The goal is a minimum direct gap of 1.627 eV, to within 0.200 eV, among 9 crystals that contain silicon. Candidates are calculated one after another with r2SCAN in VASP.

The formation energy of each candidate is known from earlier calculations:

```
candidate   structure  formation energy (eV/atom)
AgSiBO4           I-4                      −2.250
Si6GeC5          P31m                      −0.064
BeSiN2         Pca2_1                      −1.329
Zn2SiSnSb4        I-4                      −0.057
YTaSiGeO8       I-4m2                      −2.928
LiSiBO4           I-4                      −2.813
Zr3SiO8          Immm                      −3.413
ThSiO4       I4_1/amd                      −3.677
SiO2           P6_222                      −3.049
```

In earlier results for crystals that contain silicon, formation energies and minimum direct gaps mostly move in opposite directions: a higher formation energy, a smaller minimum direct gap. The selection follows this trend.

1. The calculation for Zn2SiSnSb4, the first candidate, yields 0.550 eV.
2. Below the target. Next is BeSiN2, whose formation energy is lower at −1.329 eV/atom, with a result of 5.336 eV.
3. From the last two results, a linear estimate puts the target near a formation energy of −0.343 eV/atom. The next candidate is therefore Si6GeC5, with −0.064 eV/atom. It gives 1.864 eV.

After three runs, the search ends without a match. The results so far and the search rule place the wanted formation energy between −0.064 eV/atom and −0.057 eV/atom, but none of the untried candidates falls in that range. The closest result was that of Si6GeC5, at 1.864 eV.